## Selecting among crystals that contain zirconium by effective hole mass

The question to be answered is which of 9 crystals that contain zirconium has an effective hole mass of 1.199 mₑ, within 0.050 mₑ. The effective hole mass is calculated for one candidate at a time with PBEsol in GPAW 26.7.0. Earlier calculations give the minimum direct gap of the candidates, which is tabulated below.

```json
[
  {"candidate": "ZrAl2PbO6", "structure": "R32", "minimum direct gap (eV)": 2.73},
  {"candidate": "ZrZn2SiO6", "structure": "R3", "minimum direct gap (eV)": 3.48},
  {"candidate": "PbZrO3", "structure": "Amm2", "minimum direct gap (eV)": 2.80},
  {"candidate": "Zr2HfSiO8", "structure": "I-42m", "minimum direct gap (eV)": 4.49},
  {"candidate": "Zr5SiN8", "structure": "F-43m", "minimum direct gap (eV)": 0.86},
  {"candidate": "ZrSiGePbO8", "structure": "P2", "minimum direct gap (eV)": 1.65},
  {"candidate": "ZrTiZn2O6", "structure": "R3", "minimum direct gap (eV)": 2.80},
  {"candidate": "Zr2HfSiC4", "structure": "P3m1", "minimum direct gap (eV)": 0.89},
  {"candidate": "ZrGe3O8", "structure": "C2/m", "minimum direct gap (eV)": 1.91}
]
```

Among crystals that contain zirconium, a larger minimum direct gap has mostly been found to go with a larger effective hole mass. The choice of candidates is guided accordingly.

The first candidate is Zr5SiN8, and its effective hole mass is found to be 0.715 mₑ.

This is too low, so a crystal with a larger minimum direct gap is taken next: ZrSiGePbO8, whose minimum direct gap is 1.65 eV. It gives 1.296 mₑ.

This is too high, so a crystal with a smaller minimum direct gap is taken next: Zr2HfSiC4, whose minimum direct gap is 0.89 eV. It gives 1.171 mₑ.

The crystal sought has thus been found, after three runs.